Volume per atom of AlN (wurtzite) as a function of biaxial strain in the (0001) plane

This entry tracks a search over biaxial strain in the (0001) plane for AlN (wurtzite). The target is a volume per atom of 10.605 Å³ within 0.020 Å³, and each run uses PBE+D3(BJ) in CP2K 2026.2. Available settings for the runs: -0.75, 0, +0.75 and +1.5 %, and no others.

First run at 0 %: 10.382 Å³. Because stretching a crystal usually gives it more volume, a value that is too low means stepping toward +1.5 %. Result: 10.603 Å³. That is within tolerance, so the search stops here.